Which of 13 crystals of two elements has a basal-plane Drude plasma energy of 9.06 eV, within 0.20 eV? To find out, I calculated the basal-plane Drude plasma energy with PBEsol in SIESTA for one candidate after another. Earlier calculations give the Fermi velocity for all candidates. I list them below.

<table>
<tr><th>candidate</th><th>mean Fermi velocity (×10⁵ m/s)</th></tr>
<tr><td>ScP2 (P6/mmm)</td><td>8.23</td></tr>
<tr><td>NiS (NiAs type)</td><td>3.37</td></tr>
<tr><td>ScC2 (P6/mmm)</td><td>6.62</td></tr>
<tr><td>PtTe2 (CdI2 type)</td><td>5.91</td></tr>
<tr><td>AsTe2 (CdI2 type)</td><td>10.20</td></tr>
<tr><td>Na2F (CdI2 type)</td><td>8.46</td></tr>
<tr><td>CuPt (R-3m)</td><td>7.62</td></tr>
<tr><td>PdTe2 (CdI2 type)</td><td>6.80</td></tr>
<tr><td>LaO2 (I4/mmm)</td><td>5.46</td></tr>
<tr><td>Ti2N (R-3m)</td><td>3.01</td></tr>
<tr><td>ScB2 (P6/mmm)</td><td>6.10</td></tr>
<tr><td>LaC2 (I4/mmm)</td><td>7.61</td></tr>
<tr><td>TiAu (P4/nmm)</td><td>4.10</td></tr>
</table>

I chose candidates using a trend from earlier results for crystals of two elements. Within this group, a higher Fermi velocity is mostly accompanied by a higher basal-plane Drude plasma energy. The first candidate was Ti2N. Its basal-plane Drude plasma energy came out as 4.22 eV. The result was below the target, so the next run was CuPt, with its higher Fermi velocity of 7.62 ×10⁵ m/s. It gave 8.01 eV. From a linear estimate through the last two results, the target lies near a Fermi velocity of 8.90 ×10⁵ m/s. The closest remaining candidate is Na2F, at 8.46 ×10⁵ m/s. It gave 4.73 eV. With Na2F the value moved away from the target, which the rule of thumb did not predict. The Fermi velocity is not the whole story, and I continued. Since the result was too low, the next candidate needed a higher Fermi velocity. I chose AsTe2, with 10.20 ×10⁵ m/s, and got 9.14 eV. The value is close enough to 9.06 eV, so this crystal is the one I wanted, found after four runs.